# Searching films that contain phosphorus for a crystal of given ionisation energy

Among 9 films that contain phosphorus, find one with an ionisation energy of 5.9 eV (tolerance 0.1 eV). Calculations: PBE in PySCF 2.15.1, one candidate per run. The crystal structures used here were relaxed with PBEsol first.

The band gap of every candidate is already known from previous calculations:

| candidate | crystal structure | film | band gap (eV) |
|---|---|---|---|
| InP(110) | zinc blende | 12.5 Å | 1.1 |
| In3SbP2(100) | Imm2 | 8.6 Å | 1.2 |
| AlP(110) | – | 12 Å, P at the surface | 1.3 |
| Al6SbAs2P3(100) | C2 | 12.0 Å | 0.9 |
| BP(10-10) | wurtzite | 5.5 Å | 1.0 |
| AlIn4AsP4(11-20) | R3m | 6.2 Å | 0.6 |
| AlIn2Sb2P(010) | Imm2 | 11.0 Å | 0.3 |
| AlInSbP(11-20) | R3m | 8.4 Å | 0.9 |
| In2BiP(110) | – | 8 Å, Bi at the surface | 0.2 |

Earlier results for films that contain phosphorus show that a larger band gap mostly goes with a higher ionisation energy, which guides the choice here.

1. Al6SbAs2P3(100) goes first and gives an ionisation energy of 5.4 eV.
2. As the value fell short of the target, In3SbP2(100), whose band gap is larger at 1.2 eV, was calculated next and gave 5.0 eV.
3. The result of In3SbP2(100) moved away from the target, so the band gap is only part of the picture. As the value fell short of the target, AlP(110), whose band gap is larger at 1.3 eV, was calculated next and gave 5.9 eV.

It matches 5.9 eV, which ends the search after three runs.